The question is which of 9 crystals that contain germanium has a minimum direct gap of 3.130 eV, within 0.060 eV. I calculated the minimum direct gap for one candidate at a time, with r2SCAN+rVV10 in VASP. I took structures that had already been relaxed with rev-vdW-DF2. For all candidates, the mean atomic mass is known beforehand:

| candidate | mean atomic mass (u) |
|---|---|
| GeBi2Te2S2 (R3m) | 116 |
| Ge3SO6 (Cmcm) | 35 |
| Sc4GeTe7 (P-3m1) | 95 |
| BaGeI2F2 (R-3m) | 84 |
| GeTe (rock salt) | 100 |
| GeSnBi4Te8 (C2/m) | 146 |
| GeSe (wurtzite) | 76 |
| GeSeS (P3m1) | 61 |
| Ga2Ge2O5 (P-3m1) | 41 |

Earlier results tell us something about crystals that contain germanium. When the mean atomic mass is higher, the minimum direct gap is mostly smaller. I relied on that.

The search began with GeSnBi4Te8. That gives 0.599 eV. The value is too low. Next came Ga2Ge2O5, with a lower mean atomic mass of 41 u. That gives 1.219 eV. The result is below the target. I moved to a crystal with a lower mean atomic mass, Ge3SO6 with 35 u. It comes out at 3.111 eV. This is the one. The search among the crystals stops here.